Solution sheet: isotropic strain and the volume per atom of YN (rock salt)

At which isotropic strain does the volume per atom of YN (rock salt) reach 13.95 Å³, within 0.06 Å³? Calculations with PBEsol in the unnamed plane-wave code answer this. Runs are possible only at -0.76, 0, +1.64, +1.9 and +2.2 %.

We begin at 0 % and get 14.31 Å³.

At this point the value is too high. The next setting follows from a known fact: a stretched lattice has more volume per atom. So we take -0.76 %. This gives 13.99 Å³. This is within the tolerance. The search ends.